The aim was to find the share of Zr replaced by Hf at which the mean nearest-neighbour distance of ZrC (rock salt) reached 2.347 Å, within 0.001 Å. Calculations with PBE in GPAW were used to answer this. Runs were possible only at the following settings: 0, 25, 50, 75 and 100 %.

The first run, at 25 %, gave 2.345 Å. Being too low, the first result alone did not indicate which way to move. A second run at 50 % gave 2.340 Å.

Since the last change went in the wrong direction, the next run was placed at 0 % instead. It gave 2.350 Å. The target of 2.347 Å fell between the results of 0 % and 25 %, two neighbouring settings, and neither result was within the tolerance. The search therefore ended without a match. Of the two, 25 % came closest, with 2.345 Å. Interpolating linearly between the two results gave an estimate of about 15 % for the target.